### Search over biaxial strain in the (010) plane for a chosen density of states near the Fermi level of TiNb (Cmmm)

This section searches for the biaxial strain in the (010) plane at which TiNb (Cmmm) has a density of states near the Fermi level of 1.76 states/eV per atom, within 0.01 states/eV per atom. The runs use PBE in Quantum ESPRESSO. The data set covers 0, +1, +2 and +3 % and no intermediate settings.

At 0 %, the starting run gives 1.73 states/eV per atom. A first run at the edge of the range gave a value that was too low. Because settings remain on one side only, +2 % is tried next. It gives 1.80 states/eV per atom.

By a linear estimate from the last two runs, the target lies at about +0.9 %. Running at +1 %, the nearest available setting, gives 1.76 states/eV per atom. With the target of 1.76 states/eV per atom met within the tolerance, the search ends.